This entry searches 14 crystals of space group R-3 for a band gap of 3.99 eV within 0.20 eV, calculating one candidate at a time by r2SCAN in the unnamed code. The formation energy of each candidate is known from earlier calculations and is listed below.

\begin{tabular}{lr}
\hline
candidate & formation energy (eV/atom) \\
\hline
TiAlBi2O6 & -2.1879 \\
Na2TaAsO6 & -2.2120 \\
Y2CdSiO6 & -2.9979 \\
CdPbO3 & -1.1264 \\
CuAg5Sn6 & 0.0932 \\
Ca2ScBiO6 & -2.6510 \\
ScAlO3 & -3.5229 \\
ScInO3 & -2.8239 \\
ScGaO3 & -2.9249 \\
TaNbH2O6 & -2.0985 \\
NiAu5Sn6 & -0.1349 \\
Zr3CN & -1.1726 \\
TeSeO6 & -0.5539 \\
La3Au4 & -0.9083 \\
\hline
\end{tabular}

I choose candidates with the help of earlier results for crystals of space group R-3: in these, the formation energy and the band gap mostly move in opposite directions, so a higher formation energy points to a smaller band gap.

I start with La3Au4 and obtain 0.00 eV. Too low. I therefore pick ScGaO3, whose formation energy is lower at -2.9249 eV/atom, and obtain 4.90 eV. From the last two results, a straight line points to a formation energy of about -2.5504 eV/atom. I take Ca2ScBiO6, whose formation energy of -2.6510 eV/atom is the closest remaining, and get 2.88 eV. A linear estimate from the last two results places the target near a formation energy of -2.8015 eV/atom. The closest remaining candidate is ScInO3 (-2.8239 eV/atom). It gives 3.90 eV. With this result the crystal matches the target, and I stop.